## Adjusting the biaxial strain in the (010) plane to reach a set volume per atom in TiO2 (C2/m)

Using PBEsol in VASP, we determined the biaxial strain in the (010) plane required for the volume per atom of TiO2 (C2/m) to equal 12.005 Å³ within 0.030 Å³. Runs are available at -1.2, 0, +1.2 and +2.4 % and at no other settings.

The first run was performed at 0 % and gave 11.844 Å³.

It is known that stretching a crystal usually gives it more volume. With the current value too low, the search moved to +2.4 %, where the result was 12.182 Å³.

The last two results, joined by a straight line, point to about +1.1 %. A calculation at the nearest available setting, +1.2 %, gave 12.014 Å³.

With this value inside the tolerance, the search was concluded.